## Looking through films with (111) faces for a crystal of the right work function

Out of 14 films with (111) faces, which one has a work function of 3.9 eV, to within 0.1 eV? I calculated the candidates one by one with r2SCAN in the unnamed code. For each candidate we already have the mean nearest-neighbour distance from earlier calculations:

```
candidate    crystal structure                     film  mean nearest-neighbour distance (Å)
CeAl3(111)          Cu3Au type                   14.9 Å                                2.937
NiSi2(111)            fluorite                   18.7 Å                                2.311
TaCo3(111)          Cu3Au type                   10.4 Å                                2.495
CoPt3(111)          Cu3Au type                   11.1 Å                                2.684
La3In(111)          Cu3Au type                    5.9 Å                                3.325
Sn(111)                    fcc                    8.4 Å                                3.159
Al3Sb2(111)                  –  12 Å, Sb at the surface                                2.851
InPt3(111)          Cu3Au type                   11.5 Å                                2.796
MnPt3(111)          Cu3Au type                    9.1 Å                                2.728
YPb3(111)           Cu3Au type                   14.1 Å                                3.241
Co(111)                    fcc                   12.2 Å                                2.434
Mo(111)                    bcc                    6.3 Å                                2.613
GdPt3(111)          Cu3Au type                    4.7 Å                                2.804
Ti3Au(111)          Cu3Au type                   11.6 Å                                2.839
```

To choose the next candidate, it helps that for films with (111) faces a larger mean nearest-neighbour distance has mostly gone with a smaller work function in earlier results.

Starting with InPt3(111), the calculated work function is 4.9 eV. Too high, so the next choice is YPb3(111), whose mean nearest-neighbour distance is larger at 3.241 Å. The result is 3.7 eV. A linear estimate based on the last two results points to a mean nearest-neighbour distance of around 3.167 Å. I took Sn(111), whose mean nearest-neighbour distance of 3.159 Å is closest, and got 3.6 eV. With Sn(111) the value went the wrong way, contrary to the expected trend. The mean nearest-neighbour distance clearly does not determine everything. Since the result is too low, I moved to a crystal with a smaller mean nearest-neighbour distance, namely CeAl3(111) (2.937 Å), which gives 3.4 eV. For CeAl3(111) the result moved away from the target, which shows that the mean nearest-neighbour distance alone is not a reliable guide. Since the result is too low, I moved to a crystal with a smaller mean nearest-neighbour distance, namely GdPt3(111) (2.804 Å), which gives 3.9 eV. So this is the one, and the search ends after five runs.